### Searching over biaxial strain in the (001) plane for a target strain normal to the plane in Cd3Te2S (Cm)

Using r2SCAN in VASP, I searched for the biaxial strain in the (001) plane that brings the strain normal to the plane of Cd3Te2S (Cm) to 1.01 %, within 0.20 %. The available settings are -2.4, -1.2, +1.2 and +2.4 %. No runs are possible between or beyond these values.

I began with a run at +1.2 % and got -1.07 %. The value so far is too low. Since a crystal that is stretched in a plane usually gets thinner across it, I moved to -2.4 %, which gave 2.34 %. A linear estimate from the last two runs points to about -1.0 %. I used -1.2 %, the closest available setting, and it gave 1.14 %. Since this lies within the tolerance, no further runs were needed. The search took three runs in total.